## A screen of crystals that contain gold for a given maximum instantaneous d-shell moment

Which of 12 crystals that contain gold has a maximum instantaneous d-shell moment of 0.595 μB, within 0.050 μB? We calculate the maximum instantaneous d-shell moment for one candidate at a time, with PBEsol+DMFT in w2dynamics. Before these calculations, all structures had been relaxed with r2SCAN. The DMFT results are for the paramagnetic state at 600 K.

We already have the maximum lasting d-shell moment for all candidates from earlier calculations. They are listed below.

```
candidate           max. lasting moment of a d shell (μB)
NbAu2 (P6/mmm)                                      0.082
InNiAuSn (P3m1)                                     0.055
AuPd (P4/mmm)                                       0.043
In7Au4Pd (P-43m)                                    0.010
NiCuAu2Sn4 (C2/m)                                   0.035
CoAuSn (I4/mmm)                                     0.477
CuAuPdSn2 (P3m1)                                    0.006
MnAu3 (Cu3Au type)                                  3.942
Ni5AuSn6 (R-3)                                      0.071
Ni3AuSn2 (P6/mmm)                                   0.097
Au3Pd (I4/mmm)                                      0.008
AuRh3 (Cmmm)                                        0.223
```

The maximum lasting d-shell moment helps us here. In earlier results for crystals that contain gold, crystals with a larger maximum lasting d-shell moment mostly also had a larger maximum instantaneous d-shell moment. First we calculate InNiAuSn. Its maximum instantaneous d-shell moment is 0.959 μB. The result is too high. A crystal with a smaller maximum lasting d-shell moment should help. We choose Au3Pd, at 0.008 μB, and get 0.622 μB. It is within the tolerance, so the search ends with this crystal.